The runs below seek the strain along [110] under uniaxial stress at which ZrAg (P4/nmm) has a mean nearest-neighbour distance of 2.8669 Å, within 0.0007 Å. All of them were carried out with PBEsol in VASP. Runs can be carried out at 0, +1.2, +2.4 and +3.6 % and at no other settings.

Starting at 0 %, the value obtained is 2.8775 Å. The search began at one end of the settings, where the result turned out too high. Only one direction was left open after that, and the following run, at +2.4 %, gave 2.8674 Å. With this the search was complete, since the result is within the tolerance.